A crystal with an effective hole mass of 0.64 mₑ, within 0.04 mₑ, was searched for among 10 crystals that contain sulfur. To this end, the effective hole mass was computed with the unnamed code, using r2SCAN+D3(BJ)-ATM+SOC, for one candidate at a time. Below, the band gap known from earlier calculations is tabulated for each of the candidates.

| candidate | structure | band gap (eV) |
|---|---|---|
| SnS2 | CdI2 type | 1.817 |
| PtSnS4 | P2/m | 1.339 |
| PtSn3S8 | P-3m1 | 1.698 |
| In4Te2SeS | P3m1 | 0.302 |
| Al4Te2SeS | P3m1 | 1.142 |
| H4CSN2 | Pmc2_1 | 3.710 |
| InS | R-3m | 1.194 |
| Pt3SnS8 | P-3m1 | 1.199 |
| PtS2 | CdI2 type | 0.953 |
| W3MoS8 | P-6m2 | 0.931 |

Earlier results for crystals that contain sulfur show that those with a larger band gap mostly have a larger effective hole mass. This trend was used to guide the choice of candidates.

The first candidate was SnS2, for which an effective hole mass of 1.32 mₑ was obtained. As the value was too high, In4Te2SeS was taken next because of its smaller band gap of 0.302 eV. A value of 0.14 mₑ was obtained. A straight line through the last two results put the target at a band gap of about 0.944 eV. Of the candidates left, PtS2 came nearest, at 0.953 eV, and gave 0.62 mₑ. This crystal matches the target of 0.64 mₑ within the tolerance and was accordingly taken as the result of the search.